We determine the shear strain between [100] and [010] for which the minimum direct gap of ZrHfO4 (P2_1/m) equals 4.31 eV within 0.01 eV, and we do so by running PBE calculations in GPAW. Our runs are limited to the settings 0, +2.25, +4.5 and +6.75 %.

The first run, at +6.75 %, gives 4.19 eV.

I start at one end of the range, and the result falls short. This leaves settings on one side only. With +4.5 %, the value becomes 4.23 eV.

We fit a straight line to the last two runs and find the target at roughly 0.0 %. Running at 0 %, the nearest available setting, gives 4.31 eV.

Since the value is within the tolerance, the search ends.

To keep track of the steps, the table below sets out every run in the order in which it happens.

| strain (%) | minimum direct gap (eV) |
|---|---|
| 6.75 | 4.19 |
| 4.5 | 4.23 |
| 0 | 4.31 |